The task is to find, among 13 crystals that contain rhodium, a crystal with a volume per atom of 15.6 Å³ to within 0.3 Å³. Each candidate is calculated in turn with LDA in VASP.

The mean atomic mass is already known for every candidate and is listed in the table below.

| candidate | mean atomic mass (u) |
|---|---|
| CuRh2Sn (Heusler) | 97.0 |
| Cd4HgRh2Si (R3m) | 110.5 |
| Pt5Rh3 (I4/mmm) | 160.5 |
| CuRh2 (I4/mmm) | 89.8 |
| TaAl2Rh (P4/mmm) | 84.5 |
| TaRhW2 (P4/mmm) | 162.9 |
| MnRh (CsCl type) | 78.9 |
| CoRh (CsCl type) | 80.9 |
| YRh (CsCl type) | 95.9 |
| RhRu (R-3m) | 102.0 |
| RhW (WC type) | 143.4 |
| FeCoRhSi (F-43m) | 61.4 |
| Co3Rh (P2_1/m) | 69.9 |

Since earlier results for crystals that contain rhodium show a higher mean atomic mass mostly accompanying a larger volume per atom, the search among them relied on this tendency. For the first candidate, CuRh2, the calculation gives 12.6 Å³. Since the result lies below the target, we turn to a crystal with a higher mean atomic mass, namely RhW (143.4 u), which yields 14.3 Å³. The result is below the target, so Pt5Rh3, with a higher mean atomic mass of 160.5 u, is calculated next and gives 14.2 Å³. The result for Pt5Rh3 runs against the rule of thumb and away from the target, indicating that the mean atomic mass does not fully determine it. The search proceeds. With the result too low, the search moves to TaRhW2, whose mean atomic mass of 162.9 u is higher, and obtains 15.5 Å³. That places it within the tolerance, and the search concludes after four runs.